Exercise: finding a wanted band gap among crystals that contain zinc

Problem: which of 12 crystals that contain zinc has a band gap of 4.06 eV, within 0.20 eV? We calculate the band gap one candidate at a time, with rSCAN in GPAW. The geometries used here come from an earlier relaxation with r2SCAN.

Each candidate's mean atomic mass is given below. These values are known before the search begins.

| candidate | structure | mean atomic mass (u) |
|---|---|---|
| HfTaZnPt | P4mm | 155.0 |
| TiZnCl6 | R-3 | 40.7 |
| TiZnCuAgS4 | I-4 | 51.6 |
| Zn3TeS2 | P3m1 | 64.6 |
| ZnF2 | rutile | 34.5 |
| Mg2ZnCdTe4 | Cm | 92.1 |
| Cu2ZnSnS4 | Pmn2_1 | 54.9 |
| ZnIn2Se4 | I-42m | 87.3 |
| ZnCuAgSnS4 | I-4 | 60.5 |
| TiZnF6 | R-3 | 28.4 |
| ZnIn2Te4 | I-42m | 115.1 |
| ZnF2 | fluorite | 34.5 |

Among crystals that contain zinc, a higher mean atomic mass mostly goes with a smaller band gap. This is known from earlier results. It helps us choose the next candidate. A first calculation for TiZnCuAgS4 yields a band gap of 0.83 eV. The result falls short of the target. The next candidate should have a lower mean atomic mass. We take TiZnF6, whose mean atomic mass is 28.4 u, and obtain 4.53 eV. The last result lies above the target. We pick TiZnCl6, since its mean atomic mass of 40.7 u is higher. Its result is 2.04 eV. We are below the target. We therefore move to a lower mean atomic mass. The candidate ZnF2 (rutile) has 34.5 u and gives 4.18 eV. That is close enough to 4.06 eV. This crystal is our answer.